## Share of Sb replaced by Bi as a means of setting the lattice parameter b of In4SbAsP2 (P1)

The question addressed here is what share of Sb replaced by Bi gives In4SbAsP2 (P1) a lattice parameter b of 7.5333 Å, allowing a deviation of 0.0030 Å. It is answered by calculations with PBEsol in VASP. The available settings are limited to 0, 33.3, 66.7 and 100 %.

The value obtained at 0 %, the starting point, is 7.4717 Å. With the first run at the outermost setting and its value too low, only settings on the opposite side are left to consider. The next run, at 66.7 %, gives 7.5116 Å. Continuing beyond the last setting to 100 % gives 7.5319 Å, as the previous step had not gone far enough. The result is within the tolerance, so no further runs are needed. The search required three runs in total.

The following table gives all runs described above, in the order in which they were made.

| share replaced (%) | b (Å) |
|---|---|
| 0 | 7.4717 |
| 66.7 | 7.5116 |
| 100 | 7.5319 |